Which of 10 crystals that contain aluminium has a minimum direct gap of 0.548 eV, within 0.090 eV? The minimum direct gap is calculated with PBEsol in GPAW 26.7.0, one candidate at a time.

Before the search, the mean nearest-neighbour distance of each candidate is known from previous calculations, as listed below.

| candidate | structure | mean nearest-neighbour distance (Å) |
|---|---|---|
| Al8As7P | Pmm2 | 2.44 |
| Al4Sb2AsP | Pmm2 | 2.49 |
| AlAgS2 | R-3m | 2.35 |
| ScZnAlC2 | P-4m2 | 2.20 |
| Al2GaBAs4 | P-42m | 2.26 |
| Al2InP3 | I-4m2 | 2.40 |
| ZrAl2PbO6 | I-42m | 2.00 |
| AlCuGeSe4 | I-4 | 2.40 |
| AlH2F | P4/mmm | 1.73 |
| AlInSe3 | R-3 | 2.56 |

For crystals that contain aluminium, earlier results link mean nearest-neighbour distance and minimum direct gap: where the mean nearest-neighbour distance is larger, the minimum direct gap is mostly smaller. This trend guides the choice. We start with AlInSe3 and obtain 0.378 eV. Below the target: the next choice is Al4Sb2AsP, with a smaller mean nearest-neighbour distance of 2.49 Å, giving 0.595 eV. This is the crystal sought. It was found after two runs.